## Searching over the biaxial strain in the (001) plane for a target minimum direct gap in CsCdCl3 (cubic perovskite)

For CsCdCl3 (cubic perovskite), which biaxial strain in the (001) plane gives a minimum direct gap of 1.887 eV, to within 0.008 eV? Calculations with PBE+D3, run in SIESTA 5.4.2, will tell us. Calculations can only be run at the following settings: 0, +1, +2 and +3 %.

A first run at 0 % yields 2.057 eV. At the extreme setting the value is too high. With no setting further out to try, the search has to continue on the opposite side, and +2 % is the next candidate. Its result is 1.942 eV. From a straight line through the two most recent points, the target lies near +3.0 %. At +3 %, the nearest available setting, the result is 1.887 eV. This result is close enough to the target, so no further runs are needed.